### Determination of the share of Ba replaced by Sr that gave Ba3HfTi2O9 (P-3m1) the wanted volume per atom

At which share of Ba replaced by Sr does the volume per atom of Ba3HfTi2O9 (P-3m1) come to 12.962 Å³, within 0.050 Å³? PBE calculations in VASP were used to find out. Runs were possible only at 0, 33.3, 66.7 and 100 %.

A first calculation at 66.7 % returned 13.099 Å³.

This was too high. With only one run, the direction was not yet known, so a second run was made at 33.3 %. It gave 13.356 Å³.

By linear estimate from the two latest runs, the target lay near 85 %. The next run used 100 % and gave 12.864 Å³.

Although 12.962 Å³ fell between the results for 66.7 % and 100 %, neither was within the tolerance, and these two settings were adjacent. The closest run was 100 %, which gave 12.864 Å³. By linear interpolation, the target corresponded to about 86 %.